This search looks for the pressure that brings the maximum zone-centre phonon frequency without LO shift of Ga3InTeSe3 (P3m1) to 297.4 cm⁻¹, with a tolerance of 2.0 cm⁻¹, using MACE-MPA-0+D3(BJ) calculations run in MACE. Only the settings 0, 1.5, 3 and 6 GPa were available for the runs.

A first calculation at 0 GPa gives a value of 278.4 cm⁻¹.

The starting setting was at one end of the range, and the value it produced is too low. This leaves only settings on one side to try. We therefore continue with 1.5 GPa, which yields 288.4 cm⁻¹.

Based on a linear estimate through the last two runs, the target should lie at about 2.9 GPa. At 3 GPa, the nearest available setting, the result is 296.8 cm⁻¹.

The result is close enough to the target of 297.4 cm⁻¹, and the search stops after three runs.